Sequential r2SCAN calculations in VASP are used to identify, among 14 crystals that contain selenium, a crystal with an effective hole mass of 0.7 mₑ within 0.1 mₑ.

The band gap of the candidates, known from previous calculations, is listed below.

| candidate | structure | band gap (eV) |
|---|---|---|
| Sc2GaInSe6 | R3 | 1.317 |
| Cu3AsSe3 | R3c | 0.501 |
| LiAsSe2 | C2/m | 0.490 |
| K2Sn2Se5 | C2/c | 1.273 |
| ZnCd2HgSe4 | P3m1 | 0.538 |
| KNbSe3 | R3m | 0.324 |
| LiPSe2 | Cc | 1.124 |
| Cd4Hg2Te4SeS | C2 | 0.452 |
| Tl3AsSe3 | R3m | 1.001 |
| Al2Se2S | Cm | 1.800 |
| SrIn2Se4 | Cccm | 2.225 |
| Ga2Se2S | Imm2 | 1.797 |
| Ba3GeSe4 | P4/mmm | 1.419 |
| Bi4Se4ICl3 | Pm | 1.780 |

Candidates are ordered using a trend found earlier for crystals that contain selenium, in which a larger band gap mostly goes with a larger effective hole mass.

Initial candidate: LiAsSe2, with 0.4 mₑ. The last value lies below the target. Moving to a larger band gap, Tl3AsSe3 (1.001 eV) is calculated, and 0.4 mₑ is obtained. The result is too low. Next is a crystal with a larger band gap: Sc2GaInSe6, with 1.317 eV. It gives 1.3 mₑ. A linear estimate in band gap gives about 1.106 eV. The best match left is LiPSe2 (1.124 eV), with 0.6 mₑ. The crystal therefore matches the target of 0.7 mₑ within tolerance, after four runs.